## A target effective electron mass among crystals of space group R-3m that contain sulfur

The question here is which of 11 crystals of space group R-3m that contain sulfur has an effective electron mass of 0.420 mₑ, within 0.010 mₑ. The effective electron mass is calculated for one candidate at a time with PBEsol in VASP 6.6.1.

For each candidate, the minimum direct gap is known from previous calculations. The values are as follows.

```
candidate,minimum direct gap (eV)
Cs2ZnS2O6,4.2
NaPt2S3,1.0
SrMgS2,3.1
Cs2CdS2O6,3.5
KYS2,2.9
Ba2SO,2.0
LiInS2,1.8
NaBiS2,1.5
Mg3ZnS4,2.1
Cs2MgS2O6,4.8
Cs2HgS2O6,1.9
```

Earlier results for crystals of space group R-3m that contain sulfur indicate that a larger minimum direct gap mostly goes with a larger effective electron mass, and the workflow uses this to choose among the candidates.

For Cs2ZnS2O6, the first crystal calculated, the effective electron mass is 0.520 mₑ. Since the result lies above the target, a crystal with a smaller minimum direct gap is taken next: Cs2CdS2O6, at 3.5 eV, which gives 0.574 mₑ. Here the rule of thumb fails: Cs2CdS2O6 moves the result away from the target, showing that the minimum direct gap alone does not determine it. The workflow continues with another candidate. With the last result too high, SrMgS2 is chosen next for its smaller minimum direct gap of 3.1 eV. Its calculation gives 0.419 mₑ. The result matches the target of 0.420 mₑ within the tolerance, so the search stops with this crystal.